Finding the biaxial strain in the (0001) plane that gives ZnCdSn2O6 (R3) a chosen minimum direct gap

At what biaxial strain in the (0001) plane does the minimum direct gap of ZnCdSn2O6 (R3) come to 1.218 eV, within 0.008 eV? I answered this with LDA calculations in SIESTA 5.4.2. The crystal structures had already been relaxed with PBE before these calculations were done. For this part of the report, the only settings that could be modelled were -2.4, -1.6, -0.8 and 0 %.

The first run, at 0 %, gives 1.062 eV. The first run used the setting at one end of the available range, and the value it gave was too low. This meant that only the settings on one side of it were left to try, so the next run used −1.6 %, which gave 1.173 eV. The last two runs, joined by a straight line, point to about −2.25 %. At −2.4 %, the closest setting to that, the value is 1.213 eV. This lies close enough to the target of 1.218 eV, and the search was therefore stopped after three runs.